# Matching a wanted mean nearest-neighbour distance among crystals of space group P4/nmm that contain oxygen

The search covers 13 crystals of space group P4/nmm that contain oxygen. The goal is a mean nearest-neighbour distance of 2.097 Å, within 0.020 Å. One by one, candidates get a PBEsol calculation in VASP 6.6.1. The table below gives the mean atomic mass of each candidate, which is known in advance.

| candidate | mean atomic mass (u) |
|---|---|
| NaLaSO | 52 |
| NdInSO | 77 |
| CuBiSeO | 92 |
| Bi2Se2O | 118 |
| CeMnAsO | 71 |
| CeHfO4 | 64 |
| KTiBiO4 | 51 |
| PtSO | 81 |
| KLaTiO4 | 41 |
| LaMgScO4 | 39 |
| LaFeAsO | 71 |
| LuO2 | 69 |
| Sb2PClO | 65 |

For crystals of space group P4/nmm that contain oxygen, earlier results point one way. When the mean atomic mass is higher, the mean nearest-neighbour distance is mostly larger too. That helps decide which candidate to try.

1. The search begins with LuO2. The calculation gives 2.272 Å.
2. Too high. KTiBiO4 has a lower mean atomic mass, namely 51 u, so it comes next. It gives 2.095 Å.

The result is within the tolerance of the target value. This crystal is the answer.